Tuning VCr4CuS8 (F-43m) to a target strain normal to the plane by way of the biaxial strain in the (001) plane

Target: a strain normal to the plane of 1.53 % for VCr4CuS8 (F-43m), within 0.30 %, to be reached by adjusting the biaxial strain in the (001) plane. Runs use PBE in VASP. Possible settings: -3, -1.5, +1.5 and +3 % only.

The first run, at +3 %, gives -3.11 %. A crystal that is stretched in a plane usually gets thinner across it. With the current value too low, that points to -1.5 %, which gives 1.51 %. Target reached within the tolerance after two runs, so no further runs are needed.